Runs with r2SCAN in the unnamed code are used to determine the pressure at which Cu3Au (Cu3Au type) has a Fermi velocity of 9.005 ×10⁵ m/s, within 0.008 ×10⁵ m/s. Runs can be carried out at 0, 5, 10, 15 and 20 GPa, and nowhere in between.

The first run, at 10 GPa, gives 9.067 ×10⁵ m/s. The value is above the target. One run alone does not indicate the direction, so a second is made at 15 GPa, giving 9.108 ×10⁵ m/s. The change was in the wrong direction. At 5 GPa, on the opposite side, the result is 9.031 ×10⁵ m/s. The last two runs, joined by a straight line, reach the target at approximately 1.6 GPa. The next run is therefore at 0 GPa, which gives 9.000 ×10⁵ m/s. This meets the target within the tolerance, so the search is complete after four runs.

All runs described above are listed below in the order in which they were carried out.

| pressure (GPa) | mean Fermi velocity (×10⁵ m/s) |
|---|---|
| 10 | 9.067 |
| 15 | 9.108 |
| 5 | 9.031 |
| 0 | 9.000 |